**Biaxial strain in the (100) plane as a route to a target volume per atom in SiGeSn (Cm)**

This search looks for the biaxial strain in the (100) plane at which the volume per atom of SiGeSn (Cm) equals 26.650 Å³, to within 0.050 Å³. All runs are done with PBE in the unnamed code. The search is limited to the settings -0.8, 0, +0.8 and +1.6 %, since runs are possible there and nowhere else.

A first run at 0 % gives 26.319 Å³.

The current result is too low, and stretching a crystal usually gives it more volume. The search therefore continues with +0.8 %, which gives 26.645 Å³.

That lies within the tolerance around the target of 26.650 Å³. The search stops here.